## Finding the pressure that gives TaAgRu2 (Heusler) a chosen density of states near the Fermi level

Using PBEsol in Quantum ESPRESSO, we determine the pressure at which TaAgRu2 (Heusler) attains a density of states near the Fermi level of 1.18 states/eV per atom, to within 0.01 states/eV per atom. We compute this quantity only at 0, 5, 10, 15 and 20 GPa.

The first run, at 0 GPa, gives 1.31 states/eV per atom.

The search starts at one end of the range, where the value turns out too high. The remaining settings all lie on one side, and the run with 5 GPa returns 1.28 states/eV per atom.

Drawing a straight line through the two latest results places the target at about 21.7 GPa. At the nearest setting, 20 GPa, we find 1.18 states/eV per atom.

The result meets the tolerance, and no further runs are needed.